### Search over biaxial strain in the (001) plane for a prescribed mean nearest-neighbour distance of RhRu5 (C2/m)

To identify the biaxial strain in the (001) plane giving a mean nearest-neighbour distance of 2.671 Å (tolerance 0.001 Å) for RhRu5 (C2/m), we performed PET-OMat-S calculations in UPET at several settings. Runs are available at 0, +0.8, +1.6 and +2.4 % and at no other settings.

The first run, at 0 %, gives 2.666 Å. Given that stretching a crystal usually moves its atoms apart, and that the value found so far is too low, the search continues at +0.8 %. The result there is 2.671 Å. This meets the target within the tolerance, and the search is therefore complete.